### Tuning the transverse strain of WMoS4 (P-6m2) by strain along [11-20] under uniaxial stress

The question is which strain along [11-20] under uniaxial stress brings the transverse strain of WMoS4 (P-6m2) to 0.19 %, within 0.04 %. It is answered by optB88-vdW calculations carried out with SIESTA. Runs are available at -2, -1, +1 and +2 % and at no intermediate or further settings.

At +1 %, the first calculation gives -0.23 %. It is known that a crystal that is stretched in one direction usually shrinks across it. With the current value too low, this points to -2 % as the next setting. The run gave 0.39 %.

Drawing a straight line through the last two points puts the target near -1.0 %. The run at -1 %, the nearest available setting, gives 0.18 %. The result is within the tolerance, which ends the search. In total, three runs were needed.

The runs described above are listed in the following table in order of execution.

```json
[
  {"strain (%)": 1, "transverse strain (%)": -0.23},
  {"strain (%)": -2, "transverse strain (%)": 0.39},
  {"strain (%)": -1, "transverse strain (%)": 0.18}
]
```